We require the share of Se replaced by Te that brings the mean nearest-neighbour distance of Ge4Se3S (Pm) to 2.69 Å (tolerance 0.03 Å). Runs were made with the unnamed plane-wave code at the rVV10 level. For this study, calculations are possible at 0, 33.3, 66.7 and 100 % and at no other setting.

The initial run was made at 0 % and gave 2.57 Å.

Because the first setting was at the edge of the range and its value was too low, the remaining settings all lie in one direction. 66.7 % follows and returns 2.61 Å.

The last step went the right way but not far enough, so the next run was at 100 %. It gives 2.74 Å.

The search ends without a match. Settings 66.7 % and 100 % are adjacent and bracket the target of 2.69 Å, yet both fall outside tolerance. 100 % comes closest with 2.74 Å, and linear interpolation places the target at roughly 87 %.